Which of these 11 crystals of space group P6/mmm that contain fluorine reaches a density of 4.10 g/cm³ (within 0.10 g/cm³)? We check one candidate after another with PBE calculations in VASP. The mean atomic mass is already known for every candidate, as listed below.

```
candidate	mean atomic mass (u)
Sc3ZrF2	44.0
LiF	13.0
Ge4F	61.9
Zr3Si2F	58.1
BF	14.9
Cs3LaF2	95.9
Zr3F2	62.3
YGaF4	39.1
Be3F2	13.0
BaAgF3	60.4
Ga2F	52.8
```

For crystals of space group P6/mmm that contain fluorine, earlier results suggest that the mean atomic mass and the density tend to rise together: a higher mean atomic mass mostly means a higher density. That guides which candidate to try.

Starting with BF, we get 1.94 g/cm³.

Too low, so the next candidate should have a higher mean atomic mass. We take Zr3Si2F (58.1 u) and get 4.12 g/cm³.

This is close enough to the target of 4.10 g/cm³, so the search ends with this crystal after two runs.